Choice of biaxial strain in the (0001) plane for a target minimum direct gap in YAlO3 (P3m1)

For YAlO3 (P3m1), the minimum direct gap is to be brought to 3.487 eV, within 0.020 eV, by choice of biaxial strain in the (0001) plane. Each run is a calculation with TPSS in Quantum ESPRESSO. The crystal structures had been relaxed with PBEsol beforehand. The calculations are restricted to the settings -1, 0, +1 and +2 %.

At 0 %, the first run yields 3.365 eV. The value is too low, and the direction is not yet known. A second run at +1 % gives 3.262 eV.

From the last two runs, a straight line puts the target near -1.2 %. Taking the closest setting, -1 %, gives 3.477 eV. With 3.477 eV at -1 %, the condition is fulfilled after three runs.